## Finding the right strain along [100] under uniaxial stress for a chosen transverse strain in Co3Cu3Sn2 (Pmm2)

The task is to find the strain along [100] under uniaxial stress at which Co3Cu3Sn2 (Pmm2) has a transverse strain of -0.7 %, within 0.1 %, using PBEsol calculations in VASP. Runs are possible at -2.4, -1.2, +1.2 and +2.4 %, and at no other settings.

The first run, at -2.4 %, gives 0.8 %. It is well established that a crystal that is stretched in one direction usually shrinks across it. Given that the current value is too high, +1.2 % is the natural next choice, and it yields -0.4 %.

By a linear estimate from the last two runs, the target lies near +2.1 %. The run at +2.4 %, the nearest setting available, gives -0.7 %. That is within the tolerance, so the search ends after three runs.